### Crystals that contain cadmium: screening by linear thermal expansion coefficient at 300 K

The aim is to find, among 11 crystals that contain cadmium, one with a linear thermal expansion coefficient at 300 K of 25.25 ×10⁻⁶/K (tolerance 0.90 ×10⁻⁶/K). Candidates are calculated one by one using PET-OMAD-S in UPET 0.3.1.

Values of formation energy from earlier calculations are listed for every candidate below.

<table>
<tr><th>candidate</th><th>structure</th><th>formation energy (eV/atom)</th></tr>
<tr><td>LiCd</td><td>Fd-3m</td><td>−0.28</td></tr>
<tr><td>ZnCd2Se3</td><td>I-4m2</td><td>−0.59</td></tr>
<tr><td>Cd2HgS3</td><td>P3m1</td><td>−0.48</td></tr>
<tr><td>Cd4SeS3</td><td>Cm</td><td>−0.61</td></tr>
<tr><td>CdPb3Te4</td><td>R-3m</td><td>−0.34</td></tr>
<tr><td>MgCdTe2</td><td>Cm</td><td>−0.60</td></tr>
<tr><td>HgCdTe2</td><td>P3m1</td><td>−0.25</td></tr>
<tr><td>Hf2Cd</td><td>I4/mmm</td><td>−0.11</td></tr>
<tr><td>Cd2TeS</td><td>Cm</td><td>−0.47</td></tr>
<tr><td>Cd4Te3Se</td><td>P-43m</td><td>−0.42</td></tr>
<tr><td>Cd4Te3Se</td><td>Cm</td><td>−0.41</td></tr>
</table>

The choice was guided by earlier results for crystals that contain cadmium: where the formation energy is higher, the linear thermal expansion coefficient at 300 K is mostly larger as well. First candidate: MgCdTe2, 4.51 ×10⁻⁶/K. As the result falls short of the target, the next candidate has a higher formation energy. HgCdTe2 (−0.25 eV/atom) yields 8.14 ×10⁻⁶/K. To bring the value up, a candidate with a higher formation energy is needed. Hf2Cd, whose formation energy is −0.11 eV/atom, gives 24.99 ×10⁻⁶/K. The result lies within the tolerance, which makes this the crystal being looked for.